Which of 10 crystals of four elements reaches a formation energy of -1.4669 eV/atom, within 0.0800 eV/atom? Each candidate is calculated in turn with PBEsol in ABINIT 10.8.3. For each candidate the mean nearest-neighbour distance is known from earlier calculations and appears in the following table.

| candidate | mean nearest-neighbour distance (Å) |
|---|---|
| Ga4SbAs2P (I-42m) | 2.4227 |
| GaBiAsP (Pmm2) | 2.5016 |
| BeCdTeSe (P3m1) | 2.4575 |
| AlGaInSb3 (P3m1) | 2.6804 |
| LiSiBSe4 (I-4) | 2.1651 |
| Mg2ZnCdS4 (P3m1) | 2.4076 |
| LiV2BiO7 (C2) | 1.7839 |
| ZrHfTi2O8 (I-4m2) | 1.8443 |
| AlCuNF (P3m1) | 1.8368 |
| Al3GaAs2P2 (Pm) | 2.3912 |

For crystals of four elements, earlier results show that a larger mean nearest-neighbour distance mostly goes with a higher formation energy, and this guides the choice.

The first candidate is GaBiAsP, with a formation energy of 0.1037 eV/atom. Since the result is too high, ZrHfTi2O8 is taken next, with its smaller mean nearest-neighbour distance of 1.8443 Å. It gives -3.2612 eV/atom. A straight line through the last two results puts the target at a mean nearest-neighbour distance of about 2.1948 Å. Of the crystals left, LiSiBSe4 comes nearest, at 2.1651 Å, and gives -0.4976 eV/atom. The search ends here. Its guiding rule and the values found so far require a mean nearest-neighbour distance between 1.8443 Å and 2.1651 Å, a range that none of the untried candidates occupies. The closest value, -0.4976 eV/atom, was found for LiSiBSe4.